Searching over the pressure for a wanted mean nearest-neighbour distance of Zn3AlInO6 (R3m)

At which pressure does the mean nearest-neighbour distance of Zn3AlInO6 (R3m) reach 1.9401 Å, within 0.0020 Å? We answer this with calculations using PBEsol in VASP 6.6.1. The runs are limited to 0, 3, 6 and 9 GPa.

At 0 GPa, the first run gives 1.9764 Å. The result so far is too high. We know that pressure usually brings the atoms closer together. So the next run uses 3 GPa. It gives 1.9630 Å.

Draw a straight line through the last two results. It meets the target near 8.1 GPa. The closest setting we can use is 9 GPa, which gives 1.9393 Å. The result agrees with 1.9401 Å within the tolerance. The search ends after three runs.